Which of these 13 crystals of the Cu3Au type has a longitudinal speed of sound of 6.06 km/s, within 0.09 km/s? We calculate the longitudinal speed of sound one candidate at a time with PBEsol in GPAW.

Earlier calculations provide the volume per atom for every candidate, listed in the following table.

| candidate | volume per atom (Å³) |
|---|---|
| Fe3Ge | 11.63 |
| FeNi3 | 10.67 |
| InCu3 | 13.68 |
| FePt3 | 14.41 |
| FePd3 | 14.07 |
| Cu3Ge | 12.34 |
| YPb3 | 27.60 |
| NbCd3 | 18.81 |
| CeSn3 | 24.88 |
| Al3Ag | 16.45 |
| Fe3Sn | 13.17 |
| TaCo3 | 11.63 |
| YNi3 | 13.65 |

For crystals of the Cu3Au type, earlier results point to a pattern: when the volume per atom is larger, the longitudinal speed of sound is mostly lower. We choose candidates with that in mind.

The first calculation, for InCu3, gives a longitudinal speed of sound of 4.51 km/s.

The result falls short, so we pick FeNi3, whose volume per atom is smaller at 10.67 Å³. We get 6.41 km/s.

That is too high, so the next pick has a larger volume per atom: Cu3Ge, at 12.34 Å³. It gives 4.90 km/s.

Below the target, so a smaller volume per atom is next: Fe3Ge with 11.63 Å³. Result: 6.03 km/s.

Fe3Ge meets the target with 6.03 km/s, after four runs.